### A target static permittivity for MgS (rock salt): search over the biaxial strain in the (001) plane

The biaxial strain in the (001) plane is sought at which the static permittivity of MgS (rock salt) reaches 23, within 1. This is answered by calculations with PBE in VASP. Calculations can be carried out at -1.5, 0, +1.5 and +3 %, and at no other settings.

The starting point is 0 %. There, 16 is found.

The value is too low. Which way to go cannot be told from one run. A second run at +3 % gives 23. With this, the tolerance is met after two runs. No further runs are made.